Using PBE in VASP 6.6.1, we searched for the pressure giving a lattice parameter a of 3.865 Å for InAuSeS (R3m), to within 0.004 Å. The available runs covered 0, 2, 4 and 6 GPa and no other settings.

At 0 GPa, the first result was 3.950 Å.

The value was too high. Since pressure usually shortens the lattice parameters, the next run used 2 GPa, which gave 3.917 Å.

From a straight line through the last two points, the target lay at about 5.2 GPa. The run at 6 GPa, the nearest setting, gave 3.863 Å.

This met the target: at 6 GPa, the result was 3.863 Å, reached in three runs.

For reference, the table gives every run in the order it was made.

```
pressure (GPa)  a (Å)
0               3.950
2               3.917
6               3.863
```